**Adjusting the strain along [100] under uniaxial stress to set the mean nearest-neighbour distance of ZrHf3CN3 (Pm)**

We sought the strain along [100] under uniaxial stress at which the mean nearest-neighbour distance of ZrHf3CN3 (Pm) reaches 2.261 Å, within 0.001 Å, using PBEsol calculations in VASP 6.6.1. Runs can be carried out only at 0, +0.8, +1.6 and +2.4 %, with no intermediate settings.

The search starts at 0 % with a result of 2.257 Å.

It is known that stretching a crystal usually moves its atoms apart. As the value reached so far is too low, the search moves to the side this points to, where +1.6 % gives 2.265 Å.

From a straight line through the last two points, the target should lie at roughly +0.80 %. The run at +0.8 %, the nearest setting available, yields 2.261 Å.

This agrees with the target of 2.261 Å within the tolerance, and the search therefore ends here.